Let us find, among 11 crystals of four elements, one whose minimum direct gap is 1.6 eV within 0.2 eV. We calculate the candidates one by one with HISS in the unnamed code. All crystal structures were first relaxed with HSE06, and the calculations were then done on those structures. The table below gives the mean atomic mass of each candidate, which is known beforehand.

<table>
<tr><th>candidate</th><th>structure</th><th>mean atomic mass (u)</th></tr>
<tr><td>CdHg2Se2S</td><td>Cmc2_1</td><td>117.3</td></tr>
<tr><td>BaSrPb2O6</td><td>Imm2</td><td>73.5</td></tr>
<tr><td>GaAg2BS4</td><td>I-4</td><td>53.1</td></tr>
<tr><td>Ba2Al3InO8</td><td>P3</td><td>42.7</td></tr>
<tr><td>RbGaSbH</td><td>P3m1</td><td>69.5</td></tr>
<tr><td>Mg2ZnCdSe4</td><td>I-42m</td><td>67.8</td></tr>
<tr><td>ZnInAsSe</td><td>R3m</td><td>83.5</td></tr>
<tr><td>Al2Ga3SbP4</td><td>R3m</td><td>50.9</td></tr>
<tr><td>La2MgHfO6</td><td>R-3</td><td>57.7</td></tr>
<tr><td>Y2ZnNiO6</td><td>R-3</td><td>39.8</td></tr>
<tr><td>Ba2ScAl3O8</td><td>P3</td><td>37.8</td></tr>
</table>

Earlier results for crystals of four elements show that those with a higher mean atomic mass mostly have a smaller minimum direct gap. We use this to guide the choice. As a first try we take La2MgHfO6. The calculated minimum direct gap is 7.2 eV. That's above the target. Next is ZnInAsSe, whose mean atomic mass is higher at 83.5 u, and it gives 1.3 eV. Drawing a straight line through the last two points, we expect the target near a mean atomic mass of 82.2 u. The closest candidate left is BaSrPb2O6, at 73.5 u. Its result is 1.2 eV. The value for BaSrPb2O6 went the wrong way. This shows that the mean atomic mass is only a rough guide. Since the result is too low, RbGaSbH comes next. Its mean atomic mass of 69.5 u is lower. The calculation gives 1.7 eV. The calculation for RbGaSbH gives 1.7 eV, which meets the target of 1.6 eV. In all, the search needed four runs.